Goal: a surface energy of 3.396 J/m², within 0.080 J/m², among 10 films with (100) faces that contain tungsten. Method: PBE in GPAW, applied to one candidate after another. For each candidate, earlier calculations provide the mean nearest-neighbour distance. These values are collected below.

\begin{tabular}{lrrr}
\hline
candidate & crystal structure & film & mean nearest-neighbour distance (Å) \\
\hline
W2Mo3(100) & C2/m & 19.4 Å & 2.6680 \\
WSiGe(100) & Cmmm & 9.3 Å & 2.5629 \\
TiW4(100) & C2/m & 12.9 Å & 2.6397 \\
Nb2W2Mo(100) & C2/m & 19.7 Å & 2.6963 \\
WMoSi2Ge2(100) & C2/m & 8.1 Å & 2.5977 \\
W4BO(100) & I-4m2 & 6.5 Å & 2.1362 \\
WO2(100) & rutile & 7.5 Å & 1.9484 \\
W2MoSi6(100) & C2/m & 15.7 Å & 2.5815 \\
NbWO4(100) & I-4m2 & 8.0 Å & 1.9424 \\
TiWO4(100) & I-4m2 & 3.9 Å & 1.8629 \\
\hline
\end{tabular}

Among films with (100) faces that contain tungsten, a larger mean nearest-neighbour distance mostly goes with a higher surface energy. Earlier results show this. It guides which candidate to try next.

Starting with WMoSi2Ge2(100), we obtain 1.798 J/m². The result is too low. W2Mo3(100) has a larger mean nearest-neighbour distance, namely 2.6680 Å. It comes out at 3.012 J/m². Linear estimate from the last two results: mean nearest-neighbour distance about 2.6902 Å. Closest remaining candidate Nb2W2Mo(100) (2.6963 Å) gives 3.329 J/m². This crystal is the one sought. The search took three runs.